Selecting one of the crystals that contain germanium by its mean nearest-neighbour distance

Calculations with LDA in CP2K were made one candidate at a time to find which of 9 crystals that contain germanium had a mean nearest-neighbour distance of 2.375 Å, with a tolerance of 0.030 Å. The mean atomic mass of each candidate was already known and is listed in the following table.

| candidate | mean atomic mass (u) |
|---|---|
| GeSe (R3m) | 75.80 |
| Ge6Sn2TeSe7 (Pm) | 84.60 |
| GeBi2Te2Se2 (R3m) | 129.10 |
| Si3Ge4Sn3 (R3m) | 73.09 |
| Si3GeSnC3 (P3m1) | 38.95 |
| MgSi2GeAs4 (I-4) | 56.60 |
| Ge3C2 (Imm2) | 48.38 |
| Ga2GeTe4 (R3m) | 103.21 |
| TiGe3O6 (P4/mmm) | 36.18 |

In choosing among the candidates, use was made of earlier results for crystals that contain germanium: those with a higher mean atomic mass had mostly shown a larger mean nearest-neighbour distance.

Starting with GeSe, the calculation gave 2.635 Å. The result exceeded the target, and a candidate with a lower mean atomic mass was chosen, Ge3C2 at 48.38 u. This gave 2.051 Å. By a linear estimate through the last two results, the target lay at a mean atomic mass of about 63.59 u. Of those not yet calculated, MgSi2GeAs4, at 56.60 u, came closest. It gave 2.415 Å. The search ended without a match. Taken together with the rule that had guided it, the results indicated that the desired crystal would have its mean atomic mass between 48.38 u and 56.60 u, yet none of the candidates still untried fell within that range. The nearest value obtained was that of MgSi2GeAs4, at 2.415 Å.